Search over biaxial strain in the (010) plane for a target volume per atom in CeAlGaCu3 (P2/m)

For CeAlGaCu3 (P2/m), we searched for the biaxial strain in the (010) plane at which the volume per atom equals 15.055 Å³ to within 0.040 Å³, using LDA as implemented in GPAW. Only the settings -1.2, 0, +1.2 and +2.4 % are accessible in these calculations.

A first run at 0 % gives 15.280 Å³. Our value is too high. We know that stretching a crystal usually gives it more volume, so the next setting to try is -1.2 %, and it yields 15.041 Å³. This value is close enough to the target of 15.055 Å³, and no further runs are needed.